### Control of the volume per atom of HfRhGe (P-62m) by the pressure

The task is to find the pressure at which HfRhGe (P-62m) has a volume per atom of 15.903 Å³, within 0.030 Å³, using PET-OMat-S in UPET 0.3.1. Calculations are available only at the following settings: 0, 2, 4, 6 and 8 GPa.

The run at 0 GPa comes first and gives 16.596 Å³. Because pressure lowers the volume per atom and the value so far is too high, 4 GPa is the setting to try next. It gives 16.225 Å³. The last two runs, joined by a straight line, meet the target at about 7.5 GPa. The run at 8 GPa, the nearest available, gives 15.897 Å³. The result meets the target of 15.903 Å³ within the tolerance, so no further run is needed. The search took three runs.